The question is at which biaxial strain in the (100) plane the minimum direct gap of TaInSe2S2 (Pm) reaches 0.59 eV, within 0.01 eV. Calculations with r2SCAN+rVV10 in VASP provide the answer. The underlying structures are those obtained from an earlier relaxation with PBE+D3(BJ). Only the settings -0.5, 0, +0.5 and +1 % can be examined, as the runs are restricted to these values.

The first calculation, at 0 %, gives 0.44 eV. This is too low, and a single run does not show in which direction to move, so a second calculation is made at +0.5 %. It gives 0.51 eV.

Drawing a straight line through the last two points suggests a setting of about +1.07 %. The calculation at +1 %, the nearest possible value, gives 0.59 eV. This lies within the tolerance, and the search ended there.

In the table below, the runs described above appear in the sequence in which they were performed.

| strain (%) | minimum direct gap (eV) |
|---|---|
| 0 | 0.44 |
| 0.5 | 0.51 |
| 1 | 0.59 |